**Density of states near the Fermi level across films that contain molybdenum**

The question is which of 13 films that contain molybdenum has a density of states near the Fermi level of 1.021 states/eV per atom, within 0.020 states/eV per atom. I calculated the density of states near the Fermi level for one candidate at a time, with LDA in CP2K 2026.2. Here is the mean nearest-neighbour distance of each candidate, taken from earlier calculations.

```
candidate       crystal structure                    film  mean nearest-neighbour distance (Å)
TiMo(010)                    Cmmm                   4.6 Å                               2.6042
MoSiGe(001)                     –  8 Å, Ge at the surface                               2.5640
TiMoSi4(110)                 F222                   6.1 Å                               2.4184
Ti2AlMo(110)              Heusler                   8.9 Å                               2.6181
VMoN2(10-10)                P-3m1                   7.2 Å                               2.0013
MoC(11-20)                WC type                   5.8 Å                               2.0718
ZrTiMo2C4(010)               C2/m                   4.6 Å                               2.0652
Co2MoB4(100)                 Immm                   7.6 Å                               1.8931
MoSiAs(001)                     –  8 Å, As at the surface                               2.5888
AlMoB(001)                   Cmcm                   7.7 Å                               2.1232
AlMoSi(001)                     –  8 Å, Al at the surface                               2.5603
MoSi2(110)                 I4/mmm                   4.6 Å                               2.4966
TiMo2S4(010)                 C2/m                   6.3 Å                               2.3237
```

Earlier results for films that contain molybdenum show that those with a larger mean nearest-neighbour distance mostly have a higher density of states near the Fermi level. I used that to choose among the candidates.

MoSi2(110) came first. Its density of states near the Fermi level is 0.704 states/eV per atom. The value is too low. Next came Ti2AlMo(110), with a larger mean nearest-neighbour distance of 2.6181 Å. That gives 1.003 states/eV per atom. That matches the target of 1.021 states/eV per atom. The search ends with this crystal, after two runs.